Finding the volume per atom at which Mg (diamond) reaches a given pressure

At which volume per atom does Mg (diamond) have a pressure of 0.7 GPa, within 0.1 GPa? The calculations below, done with BLYP in the unnamed code, answer this. Settings other than 39.959, 41.775, 43.591, 45.408 and 47.222 Å³ cannot be run.

The first run, at 47.222 Å³, gives -0.2 GPa. The value so far is too low. Since a smaller volume means a higher pressure, the next run was 43.591 Å³, which gave 0.3 GPa.

The linear estimate from the last two runs is about 40.7 Å³. The closest setting available is 39.959 Å³, giving 1.2 GPa. A straight line through the last two runs reaches the target at about 42.0 Å³. The nearest available setting is 41.775 Å³, which gives 0.7 GPa. This lies within the tolerance of the target, which ends the search.